Question: which of 11 crystals of space group R-3m has a volume per atom of 12.96 Å³, within 0.50 Å³? The volume per atom is calculated with PET-OMat-S in UPET, one candidate at a time. The mean atomic mass of each candidate is already known:

| candidate | mean atomic mass (u) |
|---|---|
| FeCoSi4 | 38 |
| Mn2GaTlCo4 | 77 |
| CdSnS2 | 74 |
| Zr2Hf3 | 144 |
| Y4InAgHg2 | 122 |
| NiPdSi4 | 46 |
| PrCuO2 | 59 |
| Nb5C2N3 | 53 |
| NaAgCl2 | 50 |
| Ti5CN4 | 31 |
| Ni3Pb2 | 118 |

Among crystals of space group R-3m, those with a higher mean atomic mass mostly have a larger volume per atom. The search uses this. The search starts with CdSnS2. The result is 22.99 Å³. This is too high. The next candidate is Ti5CN4, whose mean atomic mass is lower, at 31 u. It gives 9.73 Å³. A linear estimate from the last two results gives a mean atomic mass of about 41 u. The nearest candidate left is FeCoSi4 (38 u). Result: 12.99 Å³. This is the one that was looked for, with the target of 12.96 Å³ met.